## Formation energy of GaIn5Se6 (single layer) as a function of share of In replaced by Al

At what share of In replaced by Al does GaIn5Se6 (single layer) have a formation energy of −0.674 eV/atom, within 0.009 eV/atom? Calculations with PBE in VASP 6.6.1 answer this. Runs exist for 0, 20, 60, 80 and 100 % only.

The search begins at 20 %, with a result of −0.563 eV/atom.

This is too high. A single run does not show which way to go, so a second run is made at 60 %. It gives −0.649 eV/atom.

On a straight line through the previous two results the target falls at about 72 %. Running at 80 %, the nearest setting, gives −0.675 eV/atom.

Here the result is close enough to −0.674 eV/atom to fall within the tolerance, which ends the search.